## Search over share of Ti replaced by Ta for a given lattice parameter a of Ti2ZnSi (Pmmm)

The aim is to find the share of Ti replaced by Ta at which the lattice parameter a of Ti2ZnSi (Pmmm) reaches 2.753 Å, within 0.003 Å. This is determined from AM05 calculations in SIESTA 5.4.2. The available settings are limited to 0, 25, 50, 75 and 100 %.

Starting at 100 %, the result is 2.784 Å.

The first run used the setting at one end of the range. Its value was too high. Only settings on one side are left, so 75 % is next. It gives 2.774 Å.

A linear estimate based on the last two runs gives roughly 22 %. The next run uses 25 %, nearest to that, and yields 2.740 Å.

Fitting a straight line to the last two results puts the target near 44 %. The run is made at 50 %, the nearest available setting, giving 2.752 Å.

This meets the target within the tolerance. The search ends after four runs.